At which share of Sc replaced by Y does the density of ScN (rock salt) reach 5.2 g/cm³, within 0.1 g/cm³? We answer this with PBEsol calculations in SIESTA. Keep in mind that runs can be done at 0, 25, 50, 75 and 100 % and nowhere in between.

We start at 75 % and get 5.6 g/cm³. Too high. To learn which way to move, we run a second time at 25 % and get 4.8 g/cm³. A straight line through the last two runs reaches the target at about 50 %. The nearest available setting is 50 %, which gives 5.2 g/cm³. That is close enough to 5.2 g/cm³, so we stop.